**Searching among crystals of four elements for a crystal with a chosen shear modulus**

Calculations at the PET-OMat-S level in UPET 0.3.1 are used here to find, one by one, which of 8 crystals of four elements has a shear modulus of 33 GPa, within 3 GPa.

Each candidate's volume per atom, taken from earlier calculations, appears in the following table.

```
candidate,structure,volume per atom (Å³)
VAl2Fe4W,P4/mmm,12.060
ZnBeGe2N4,I-4,10.525
MnFe2Ni4Pt,Pmm2,12.068
ScAlSeS2,P2/m,22.442
La2Sc2InN5,C2/m,14.671
YSc2Al3N6,C2/m,10.993
Mn2AlCo4Ge,P4/mmm,11.641
NaTiBrN,R3m,16.624
```

For crystals of four elements, earlier results indicate that shear modulus mostly falls where volume per atom is larger. The search uses this to pick candidates. The search begins with MnFe2Ni4Pt, which gives 75 GPa. Since the result is too high, NaTiBrN is chosen next for its larger volume per atom of 16.624 Å³, and it gives 36 GPa. This crystal is the one that was looked for, and the search ends here.